Calculations with PBEsol in VASP 6.6.1 are used to find the biaxial strain in the (001) plane at which the mean nearest-neighbour distance of YBiSbBrO4 (I4/mmm) comes to 2.334 Å, within 0.001 Å. Calculations can be run only at the settings -0.75, 0, +0.75 and +1.5 %, so the answer has to be taken from among these values.

The search starts at 0 %, with a result of 2.318 Å.

It is known that stretching a crystal usually moves its atoms apart. As the value obtained so far is too low, the search moves to +1.5 %, and the result there is 2.334 Å.

This meets the target of 2.334 Å within the tolerance, and no further runs are needed.